# Matching a required bulk modulus among crystals that contain indium

One at a time, candidates from 11 crystals that contain indium are calculated with PBE in VASP 6.6.1 until one shows a bulk modulus of 72.3 GPa, within 5.0 GPa.

Previous calculations provide the mean nearest-neighbour distance for all candidates.

```
candidate    structure  mean nearest-neighbour distance (Å)
ScInN2          P4/mmm                                2.301
Al2InP3           P3m1                                2.407
GaIn3As3N           Pm                                2.350
Ga2InAsP2         Imm2                                2.450
AlIn3N4           P3m1                                2.070
In6Sb5P          P-3m1                                2.989
Mg2In2O5      P6_3/mmc                                2.041
Ga3InSb2As2       Cmm2                                2.595
Al2InAs3          Imm2                                2.507
GaInO3        P6_3/mmc                                2.017
Ga3InSb4           R3m                                2.711
```

The choice of candidates rests on earlier results for crystals that contain indium: in these, a larger mean nearest-neighbour distance usually comes with a lower bulk modulus.

The search starts with ScInN2, which gives 177.5 GPa. The result is too high. The next candidate therefore has a larger mean nearest-neighbour distance: In6Sb5P, at 2.989 Å, which gives 50.2 GPa. The value falls short of the target, so the search moves to a smaller mean nearest-neighbour distance, taking Ga3InSb4 (2.711 Å). Its result is 41.8 GPa. The value for Ga3InSb4 departs from the target, which the rule of thumb did not predict. The mean nearest-neighbour distance is thus not all that counts, and the search proceeds. Since the value is too low, Al2InAs3 is chosen next for its smaller mean nearest-neighbour distance of 2.507 Å. It yields 61.2 GPa. A linear estimate from the last two results places the target near a mean nearest-neighbour distance of 2.390 Å. The closest remaining candidate is Al2InP3, at 2.407 Å, which yields 73.9 GPa. The result agrees with 72.3 GPa within the tolerance, which identifies this crystal as the one sought.